Searching among crystals that contain silicon for a target bulk modulus

Using LDA in VASP, we calculate the bulk modulus of 11 crystals that contain silicon one by one until a value of 209.9 GPa, within 6.0 GPa, is found. The table below lists the volume per atom of the candidates, as obtained in earlier calculations.

\begin{tabular}{lrr}
\hline
candidate & structure & volume per atom (Å³) \\
\hline
TiSi & Cmmm & 13.81 \\
HfPtSi & half-Heusler & 18.07 \\
MgAl2InSi2 & Pmn2\_1 & 18.27 \\
SiSn & wurtzite & 26.71 \\
SiPbS4 & P-4m2 & 22.39 \\
NbSiC2 & P6\_3mc & 11.97 \\
Mg8SiGe3 & Pm-3m & 20.79 \\
SiGeSn2O8 & Immm & 10.14 \\
TiSiC2 & P3m1 & 11.28 \\
TiSi3C4 & P3m1 & 10.80 \\
CaCdSi2O6 & C2/c & 11.80 \\
\hline
\end{tabular}

In crystals that contain silicon, as earlier results show, those with a larger volume per atom mostly have a lower bulk modulus. The search is directed accordingly. The first candidate is TiSi, with a bulk modulus of 151.1 GPa. With the result below the target, we continue with SiGeSn2O8, whose volume per atom is smaller at 10.14 Å³. It gives 242.5 GPa. From the last two results, a linear estimate suggests a volume per atom of about 11.45 Å³. We therefore calculate TiSiC2, whose volume per atom of 11.28 Å³ is the closest left, and obtain 185.2 GPa. The last two results define a straight line that reaches the target at a volume per atom of about 10.79 Å³. The nearest candidate still available is TiSi3C4, with 10.80 Å³, and its result is 211.0 GPa. The search thus ends with this crystal, which meets the target within the tolerance.